## Worked example: searching crystals that contain potassium for a given shear modulus

Problem: which of 10 crystals that contain potassium has a shear modulus of 58.1 GPa, within 3.0 GPa? The shear modulus is calculated for one candidate at a time with LDA in GPAW.

Earlier calculations give the following values of formation energy for the candidates.

```
candidate            formation energy (eV/atom)
KNbO2 (P6_3/mmc)                          -2.53
K2TeCl6 (Fm-3m)                           -1.46
K2Se (antifluorite)                       -1.14
KYO2 (R-3m)                               -3.12
KScO2 (R-3m)                              -3.14
K2Li2SeS (Imma)                           -1.32
KAuCl4 (I4/mcm)                           -1.06
K2Li2TeS (Imma)                           -1.21
KSnBi (P6_3mc)                            -0.30
KLaO2 (R-3m)                              -2.92
```

Among crystals that contain potassium, earlier results show that the shear modulus is mostly lower where the formation energy is higher. This rule guides the search.

1. The first candidate is KSnBi, whose shear modulus comes out as 13.6 GPa.
2. Too low, then. Next is K2TeCl6, whose formation energy of -1.46 eV/atom is lower, and it yields 10.1 GPa.
3. The value for K2TeCl6 went the wrong way, which shows that formation energy alone does not decide the outcome. We go on. To bring the value up, the next candidate has a lower formation energy: KLaO2 (-2.92 eV/atom). It returns 41.1 GPa.
4. As the value falls short of the target, the next candidate should have a lower formation energy. This is KScO2, at -3.14 eV/atom, which gives 74.6 GPa.
5. Drawing a straight line through the last two points suggests a formation energy of roughly -3.03 eV/atom. We take KYO2, with -3.12 eV/atom, and obtain 59.5 GPa.

With this crystal the search ends after five runs.